### On the biaxial strain in the (010) plane at which LaLuO3 (Pnma) attains a set minimum direct gap

For LaLuO3 (Pnma), the biaxial strain in the (010) plane is varied until the minimum direct gap equals 4.191 eV within 0.007 eV. All runs use PBEsol in VASP. Runs can be performed at the following settings only: -0.8, 0, +0.8 and +1.6 %.

First, +1.6 % is tried, giving 4.053 eV. An extreme setting was used first and produced a result below the target. Only one side of the range is left to search. 0 % gave 4.161 eV.

A straight line through the two latest results meets the target at about −0.44 %. The setting −0.8 % is taken as nearest and gives 4.189 eV. With this, the target of 4.191 eV is matched within the tolerance. The search ends here.